Runs at different values of the strain along [001] under uniaxial stress were performed with PBEsol in Quantum ESPRESSO in order to bring the density of PbS (rock salt) to 7.675 g/cm³, within 0.010 g/cm³. The set of settings for which runs are possible is limited to -1.2, 0, +1.2 and +2.4 %.

The first calculation, at 0 %, gives 7.748 g/cm³.

It is known that stretching a crystal usually lowers its density. With the value so far too high, +1.2 % was therefore calculated next, giving 7.673 g/cm³.

This is within the tolerance of the target, 7.675 g/cm³, and the search was ended after two runs.

Interpolating between the results, a value of exactly 7.675 g/cm³ corresponds to a setting of approximately +1.17 %.